The aim is to find the strain along [1-100] under uniaxial stress at which KScO2 (R-3m) has a uniaxial stress of -2.88 GPa, to within 0.60 GPa. Runs are made with PBEsol in VASP 6.6.1. Possible runs are restricted to the settings -3, -1.5, +1.5 and +3 %.

At -3 % the result is -6.34 GPa. Current value: too low. Because more stretching needs more tensile stress, the search moves toward +1.5 %. Result: 3.01 GPa.

A straight line through the last two runs reaches the target at about -1.3 %. The nearest available setting is -1.5 %, which gives -3.14 GPa. Since this lies within the tolerance, the setting is accepted and the search ends.